## A search over biaxial strain in the (001) plane for a target mean nearest-neighbour distance in Zn2CdHgTe4 (Cm)

Aim of this experiment: find the biaxial strain in the (001) plane that brings the mean nearest-neighbour distance of Zn2CdHgTe4 (Cm) to 2.668 Å (tolerance 0.001 Å). Method: Stillinger-Weber, as implemented in LAMMPS. In this protocol, the allowed settings are fixed to -1, -0.5, 0, +0.5 and +1 %. Intermediate settings cannot be run.

The starting point is 0 %, with a result of 2.679 Å. Known from physics: stretching a crystal usually moves its atoms apart. With the current value too high, the search moves to −0.5 % and obtains 2.673 Å. The last two runs, joined by a straight line, point to roughly −0.92 %. At −1 %, the nearest setting available, the result is 2.668 Å. This lies within the tolerance around the target of 2.668 Å, so the search ends after three runs.